Runs with PBE in GPAW 26.7.0 determine the thickness of a hydrogen-capped film with (110) faces at which C (diamond) has a minimum direct gap of 2.119 eV, within 0.020 eV. Runs are possible at 5.1, 8.8, 12.6 and 16.4 Å only.

The initial setting is 12.6 Å, and the result is 2.052 eV. Too low so far. Since one run cannot show the direction, the search tries 16.4 Å next, which gives 1.991 eV. The value moved away from the target. A run on the other side, at 8.8 Å, gives 2.116 eV. This lies within the tolerance, so the search stops here.